The aim is to find, among 15 crystals that contain tantalum, one whose minimum direct gap is 3.547 eV within 0.100 eV. Candidates are done one at a time, with r2SCAN in the unnamed plane-wave code.

The candidates and their formation energies from earlier calculations are listed in the table.

```
candidate          structure  formation energy (eV/atom)
TaVO5                 P2_1/m                      -2.749
KTaO3       cubic perovskite                      -2.926
LaTaO4                 I-4m2                      -3.356
LaTaO4                  C2/c                      -3.517
TaNbAs2O10                Pm                      -1.884
Ba3Ta2O8                R-3m                      -3.232
RbTaO3                  Amm2                      -2.833
ScZrTaO6              P4_2nm                      -3.537
Ba2ScTaO6             P4/mmm                      -3.442
TaBiP4O10                 Pc                      -1.798
Ta2NbVO10               Pmm2                      -2.782
Ca2TaAlO6              Fm-3m                      -3.315
Ta2NbPO10               Pmm2                      -2.538
Sr2TaBiO6               Pmm2                      -2.615
K2TaBiO6               Fm-3m                      -2.075
```

Earlier results for crystals that contain tantalum show that a higher formation energy mostly goes with a smaller minimum direct gap. This guides the choice among the candidates. First comes Ta2NbVO10, with a minimum direct gap of 1.926 eV. This is below the target. A candidate with a lower formation energy is needed, and LaTaO4 (C2/c) (-3.517 eV/atom) is chosen. It gives 4.802 eV. A straight line through the last two results puts the target at a formation energy of about -3.196 eV/atom. Of the candidates left, Ba3Ta2O8 is closest, at -3.232 eV/atom. It gives 5.283 eV. The rule of thumb fails for Ba3Ta2O8, since the result moved away from the target. More than the formation energy plays a role. The search goes on. Being above the target, the result points toward a higher formation energy, so we calculate RbTaO3 (-2.833 eV/atom) and find 3.457 eV. This crystal meets the target of 3.547 eV. The search stops here.